Selecting from crystals that contain ruthenium for a required formation energy

Using r2SCAN in VASP, we calculate the formation energy of 9 crystals that contain ruthenium one after the other until one of them comes within 0.090 eV/atom of -0.550 eV/atom.

From earlier calculations, the mean nearest-neighbour distance of each candidate is already known. The values are listed below.

```
candidate   structure  mean nearest-neighbour distance (Å)
Ti2TaAlRu4     P4/mmm                               2.6619
ZnRu2Ge        P4/mmm                               2.5763
TiV2RuO6           R3                               1.9728
TiIrRu2        P4/mmm                               2.7070
NbIrRu2O8        Imm2                               1.9724
InRuPb           Imma                               2.8047
NiPtRu2          Pmmm                               2.5280
NiRuSi2        Pmn2_1                               2.3340
Ba3Ru2O7       I4/mmm                               2.1960
```

Earlier results for crystals that contain ruthenium show that those with a larger mean nearest-neighbour distance mostly also have a higher formation energy. We used this to guide the choice of candidates.

1. The search begins with TiIrRu2. Its formation energy is -0.150 eV/atom.
2. Since the value is too high, the next choice is ZnRu2Ge, with a smaller mean nearest-neighbour distance of 2.5763 Å. Its result is -0.116 eV/atom.
3. Against expectation, ZnRu2Ge took us further from the target. The mean nearest-neighbour distance is clearly not the only factor, so we keep searching. To bring the value down, we take NiPtRu2, which has a smaller mean nearest-neighbour distance (2.5280 Å). This gives 0.125 eV/atom.
4. The result for NiPtRu2 moved away from the target, against the rule of thumb, so the mean nearest-neighbour distance is not all that counts. We continue the search. Since the value is too high, the next choice is NiRuSi2, with a smaller mean nearest-neighbour distance of 2.3340 Å. Its result is -0.596 eV/atom.

This is the crystal we were looking for, so the search ends here.